### A wanted density for Nb2MoSi6 (C222), reached by changing the biaxial strain in the (001) plane

This search looks for the biaxial strain in the (001) plane that gives Nb2MoSi6 (C222) a density of 5.992 g/cm³, within 0.010 g/cm³. All runs use r2SCAN in VASP. Calculations can be done for -2.25, -1.5, -0.75 and 0 % and for no other settings.

Starting point: -0.75 %. Result: 5.949 g/cm³.
The value so far is too low. It is known that stretching a crystal usually lowers its density. So the next setting is -2.25 %. It gives 6.087 g/cm³.
By a straight line through the last two results, the target lies near -1.22 %. -1.5 % is the closest setting available. It yields 6.018 g/cm³.
Result: no available setting fits. The target of 5.992 g/cm³ falls between -1.5 % and -0.75 %. Neither result is within the tolerance. Best result: -1.5 %, with 6.018 g/cm³. A straight line between the two would hit the target near -1.22 %.